**Looking for a target band gap among crystals of space group P6_3/mmc**

Goal: among 11 crystals of space group P6_3/mmc, find one whose band gap is 1.65 eV, allowing 0.07 eV either way. We run PW91 in SIESTA for one candidate at a time.

We already have the mean atomic mass for each candidate, so we list it here:

```
candidate	mean atomic mass (u)
Ir	192
NaNbS2	45
AlCuO2	31
KNbS2	49
NbP	62
Na2S	26
Ni2Si	48
Co	59
NaNbO2	37
ReB2	69
LiNbS2	41
```

To choose among the candidates, we lean on earlier results for crystals of space group P6_3/mmc. In those, a higher mean atomic mass mostly came with a smaller band gap.

The first candidate, ReB2, gives 0.00 eV.

The result is below the target, so we move to a lower mean atomic mass and try Na2S, at 26 u. It gives 1.65 eV.

So this crystal matches within the tolerance, and the search stops here.